This experiment searches 12 crystals of space group P-1 for a density of 1.341 g/cm³, with a tolerance of 0.100 g/cm³. The density of each candidate is obtained separately with PET-MAD-S 1.6 in UPET.

Already available for all candidates is the mean atomic mass, tabulated below.

| candidate | mean atomic mass (u) |
|---|---|
| LiGaMo2O8 | 33 |
| TaVS5 | 56 |
| Na4SnO4 | 31 |
| RbCdGeAs2 | 84 |
| AgGeF6 | 37 |
| TaVO5 | 45 |
| TaVSe5 | 90 |
| Ge2Sb2Te5 | 114 |
| Li9Al4 | 13 |
| AgSiF6 | 31 |
| V2GaInO8 | 35 |
| TaNbMo2As4 | 96 |

Among crystals of space group P-1, earlier calculations indicate that a higher mean atomic mass usually goes with a higher density, and the search is guided accordingly.

1. The calculation of LiGaMo2O8, as first candidate, yields 4.237 g/cm³.
2. Since the value lies above the target, Li9Al4 is chosen for its lower mean atomic mass of 13 u. Its result is 1.292 g/cm³.

That identifies the crystal in question, and the search stops here.